Selecting among crystals that contain gallium by elastic constant C12

Goal: an elastic constant C12 of 50.3 GPa, within 2.0 GPa, among 12 crystals that contain gallium. Candidates are run singly with PET-OMAD-S in UPET.

For each candidate, the volume per atom is available from earlier calculations. The values are as follows.

```
candidate    structure  volume per atom (Å³)
GaCuSiSe4          I-4                22.581
Al2GaInP4          R3m                21.546
AlGa2InP4        P-42m                21.443
GaSn2N        P6_3/mmc                18.710
GaIn2N3          I-4m2                14.048
GaMo3            Pm-3n                14.801
Al2GaP3           P3m1                20.348
Al3Ga5As5N3       P3m1                17.979
Ga7AsN6            R3m                12.618
AlGaIn2N4         P3m1                13.174
YGa3In2N6         P3m1                13.820
Ga4InN5            R3m                12.177
```

Among crystals that contain gallium, a larger volume per atom has mostly gone with a lower elastic constant C12 in earlier results. The search uses this to choose candidates.

Candidate one, Al3Ga5As5N3, yields 66.0 GPa.

To bring the value down, Al2GaP3 (volume per atom 20.348 Å³, so larger) is tried: 52.9 GPa.

A straight-line estimate gives a volume per atom of about 20.818 Å³. Of the remaining candidates, AlGa2InP4 at 21.443 Å³ is nearest. Result: 58.4 GPa.

The result for AlGa2InP4 moved away from the target, against the rule of thumb. Volume per atom is not the only factor. GaCuSiSe4 follows, chosen for its larger volume per atom of 22.581 Å³. Result: 25.1 GPa.

A straight line through the last two results puts the target at a volume per atom of about 21.720 Å³. Closest among those left is Al2GaInP4 (21.546 Å³), which gives 50.4 GPa.

This is close enough to 50.3 GPa. The crystal sought has been found after five runs.